For YRh (CsCl type), the pressure is varied until the calculated density equals 7.94 g/cm³ within 0.03 g/cm³. All runs use SevenNet-l3i5 in SevenNet 0.13.0. Only the following settings can be evaluated: 0, 2, 4 and 8 GPa.

The search begins at 0 GPa, which gives 7.81 g/cm³.
With the result too low, the next setting is chosen on the side indicated by physics: pressure raises the density. The run at 4 GPa returns 8.08 g/cm³.
Using a linear estimate from the last two runs, the target lies at about 1.9 GPa. The nearest available setting, 2 GPa, gives 7.95 g/cm³.
This is within tolerance. The setting 2 GPa, giving 7.95 g/cm³, is therefore accepted after three runs.